To find out which biaxial strain in the (0001) plane brought the volume per atom of Li4Fe3NiO8 (R-3m) to 7.885 Å³ (within 0.020 Å³), I did a series of calculations in SIESTA with PBEsol. The set of settings open to calculation was -3.6, -2.4, -1.2 and 0 %, and nothing else.

The starting point was 0 %, and the run there gave 8.127 Å³. With the result too high, I used the fact that stretching a crystal usually gives it more volume to pick the side of the next step. -2.4 % gave 7.877 Å³. That was within the tolerance of the target, so the search stopped there. By interpolation between the runs, the value of exactly 7.885 Å³ corresponded to roughly -2.32 %.